The aim was to find the strain along [001] under uniaxial stress that brings the volume per atom of Cs2YAgCl6 (Fm-3m) to 29.47 Å³, within 0.03 Å³. I calculated it with PBEsol in VASP 6.6.1. The answer has to come from runs at 0, +1.5, +3 and +4.5 %, as I cannot run at any other setting.

A first calculation at +3 % gives 29.87 Å³.

The current value is too high. From physics, stretching a crystal usually gives it more volume. The next setting is therefore 0 %, and there the value is 29.49 Å³. This is within the tolerance, so I ended the search here.